Here we go through 12 crystals that contain titanium, calculating the volume per atom of one at a time with PBEsol+D3 in GPAW, until one reaches 13.4 Å³ within 0.4 Å³.

The mean atomic mass is already known for every candidate and is listed below.

```
candidate    structure  mean atomic mass (u)
TiO              Pm-3m                 31.93
TiTe2        CdI2 type                101.02
Ti3Al            Fm-3m                 42.65
Ti3Sn            Fm-3m                 65.58
TiNi         CsCl type                 53.28
BaTiO3            Amm2                 46.64
TiNCl             Pmmn                 32.44
TiSe            P4/nmm                 63.42
TiC          rock salt                 29.94
TiSe2        CdI2 type                 68.60
TiAl3       Cu3Au type                 32.20
Ti2Co      cubic Laves                 51.56
```

Earlier work on crystals that contain titanium shows that their volumes per atom mostly grow with their mean atomic masses, so the mean atomic mass of a candidate is a fair guide to its volume per atom.

1. The first candidate is Ti3Sn, and its volume per atom comes out as 16.6 Å³.
2. The result is above the target. Next is Ti2Co, with a lower mean atomic mass of 51.56 u, which gives 13.5 Å³.

This is the crystal we were after, which ends the search after two runs.